Picking out a crystal with the right minimum optical phonon frequency from crystals of space group R3m

The task is to pick, from 11 crystals of space group R3m, a crystal whose minimum optical phonon frequency is 75.92 cm⁻¹, give or take 2.00 cm⁻¹. Each candidate is calculated in turn with SevenNet-0+D3(BJ), using SevenNet.

For each candidate, the volume per atom is already known from earlier calculations. The table that follows lists them.

| candidate | volume per atom (Å³) |
|---|---|
| Mg2Zn5Te6S | 28.2 |
| MgZn6O7 | 12.1 |
| Mg2PBr | 25.7 |
| In2AsP | 26.8 |
| Zn5Hg2Te6S | 28.7 |
| Si6SnC7 | 11.1 |
| HfSi6C7 | 11.0 |
| Ga2TeSe | 27.1 |
| Mg2Zn3Cd2S7 | 21.8 |
| Mg2Zn3Cd2Te7 | 31.3 |
| Mg2Zn3Cd2Se7 | 25.3 |

Earlier calculations on crystals of space group R3m show a trend that guides our choice: crystals of this kind with a larger volume per atom mostly have a lower minimum optical phonon frequency.

Our first choice is Mg2Zn3Cd2Se7, and the calculation gives 20.67 cm⁻¹. Too low. So the next pick has a smaller volume per atom. Si6SnC7, with 11.1 Å³, gives 76.61 cm⁻¹. This falls within the tolerance, so the search is complete after two runs, and this crystal is our answer.